A target band gap among crystals of space group Pmn2_1

Using HSE06@PBE in GPAW, we go through 10 crystals of space group Pmn2_1 one at a time, looking for a band gap of 1.00 eV within 0.07 eV. Before these calculations, the crystal structures were relaxed with a different method, PBE.

Each candidate's mean atomic mass is known in advance, and the table lists it.

```
candidate	mean atomic mass (u)
InAlN2	42.5
Mg2SeS	39.9
Al2PCl	30.1
LiAgH2	29.2
GeSnO4	42.6
Al2SbP	51.7
Al4SiGeS10	33.1
Cs2InAuI6	133.9
Cs2InAuBr6	105.7
Cs2InAuCl6	79.0
```

Earlier results for crystals of space group Pmn2_1 show that those with a higher mean atomic mass mostly have a smaller band gap. We use this to guide the choice.

1. The first candidate is Al4SiGeS10, and its band gap comes out as 3.02 eV.
2. That is too high, so next we take a crystal with a higher mean atomic mass: Cs2InAuBr6, whose mean atomic mass is 105.7 u. It gives 1.49 eV.
3. By a linear estimate, the target should sit at a mean atomic mass near 129.0 u. So we try Cs2InAuI6, whose mean atomic mass of 133.9 u is closest, and obtain 1.05 eV.

This crystal meets the target, and we stop after three runs.